## Screening of crystals of three elements for a target minimum direct gap

The minimum direct gap of 13 crystals of three elements is computed candidate by candidate at the PBE level in Quantum ESPRESSO until a value of 0.59 eV within 0.10 eV is obtained.

The candidates are listed below together with their known mean atomic masses.

```
candidate,structure,mean atomic mass (u)
ZrNiSn,half-Heusler,89.5
LaBiO3,R3c,79.2
LaGaO3,I4/mcm,51.3
BaTiO3,P4mm,46.6
Cu4SO,P-43m,50.4
Zn2SeS,P-4m2,60.4
Lu4Te3O3,Cm,113.1
LaScO3,I4/mcm,46.4
Cd6Se5S,P3m1,91.8
Na6PbO5,I4mm,35.4
CaCO3,Ama2,20.0
Pb5TeS4,C2/m,129.2
Cd5TeSe4,I-4m2,100.6
```

Earlier results for crystals of three elements show that a higher mean atomic mass mostly goes with a smaller minimum direct gap, and this trend is used to guide the choice of candidates. For ZrNiSn, chosen as the starting candidate, the minimum direct gap is found to be 0.91 eV. The result lies above the target, and the next candidate is therefore Cd5TeSe4, whose mean atomic mass is higher at 100.6 u. A value of 0.36 eV is obtained. Taking a straight line through the preceding two results, a mean atomic mass near 96.0 u is predicted. Among the remaining crystals, Cd6Se5S (91.8 u) is nearest and yields 0.53 eV. This result is within the tolerance, so this crystal was identified as the one sought.